## Search over biaxial strain in the (0001) plane for a target volume per atom of Mo2Te3S (P3m1)

Search over biaxial strain in the (0001) plane for Mo2Te3S (P3m1). Target volume per atom: 22.869 Å³ within 0.070 Å³. Each run is a rev-vdW-DF2 calculation in VASP. Calculations can be done for -2, -1, 0, +1 and +2 % and for no other settings.

The first run is at 0 %. It gives 23.224 Å³. Current value: too high. Since stretching a crystal usually gives it more volume, the search moves toward −2 %. The run at −2 % gives 22.518 Å³.

The last two points on a straight line give about −1.0 % for the target. The run goes to −1 %, the nearest option, and gives 22.866 Å³. The value is within the tolerance. The target was 22.869 Å³. Runs made: three runs.